This record asks which of 11 crystals of space group Pm that contain arsenic has a Debye temperature of 265 K, to within 5 K. The Debye temperature is calculated for one candidate at a time with PBEsol in the unnamed plane-wave code. For each candidate, the mean nearest-neighbour distance is already known from earlier calculations and is given here.

\begin{tabular}{lr}
\hline
candidate & mean nearest-neighbour distance (Å) \\
\hline
Al2In2BiAs3 & 2.5325 \\
Al4Ga2Sb3As3 & 2.5187 \\
Ga6Sb2AsP3 & 2.4135 \\
Ga6SbAs2P3 & 2.3929 \\
Al2In2As3P & 2.4669 \\
Al2Ga4As3P3 & 2.3804 \\
BiSbAs2O8 & 1.7660 \\
AlGa5As3P2N & 2.2535 \\
AlGa5As3PN2 & 2.1661 \\
Al2AsP & 2.3956 \\
Al3InSb3As & 2.5928 \\
\hline
\end{tabular}

Earlier work on crystals of space group Pm that contain arsenic suggests that their mean nearest-neighbour distances and Debye temperatures mostly move in opposite directions, a larger mean nearest-neighbour distance going with a lower Debye temperature. That guided the selection here.

The first candidate is AlGa5As3PN2, with a Debye temperature of 384 K. With the result too high, the next choice is Al3InSb3As, which has a larger mean nearest-neighbour distance (2.5928 Å). The calculation gives 267 K. The search ends with this crystal, whose result is within the tolerance.